A search was made for the share of K replaced by Rb that brought the formation energy of K3AuO (Pm-3m) to −0.636 eV/atom, within 0.003 eV/atom, using calculations with PBEsol in ABINIT. The calculations were restricted to 0, 33.3, 66.7 and 100 %, and no other settings were available.

At 33.3 %, the initial calculation yielded −0.659 eV/atom. Being too low, the result called for a second run, since one run alone did not indicate the direction. At 100 %, the value was −0.616 eV/atom. Drawing a straight line through the two most recent results gave an estimate of about 69 %. At 66.7 %, the nearest setting available, the value was −0.638 eV/atom. The value was within the tolerance, so the search concluded after three runs.